# Tuning the mean nearest-neighbour distance of Mg2ZnCdSe4 (I-42m) by thickness of a film with (100) faces

My aim in this section is to find the thickness of a film with (100) faces at which Mg2ZnCdSe4 (I-42m) attains a mean nearest-neighbour distance of 2.443 Å, to within 0.001 Å. The calculations were done with HSE06, using the unnamed code. The available data are limited to the settings 5.9, 8.9, 11.8 and 14.8 Å.

A first calculation at 14.8 Å yields 2.462 Å. I began at one end of the range of settings, and the result there was too high. All remaining candidates lie on the opposite side, so the second run uses 11.8 Å. It gives 2.446 Å. I continued in the same direction, to 8.9 Å, since the previous step had not gone far enough. The result there is 2.443 Å. This meets the target of 2.443 Å within the tolerance, which concludes the search.

Every run mentioned above is listed in the next table, in the sequence in which I carried them out.

| thickness (Å) | mean nearest-neighbour distance (Å) |
|---|---|
| 14.8 | 2.462 |
| 11.8 | 2.446 |
| 8.9 | 2.443 |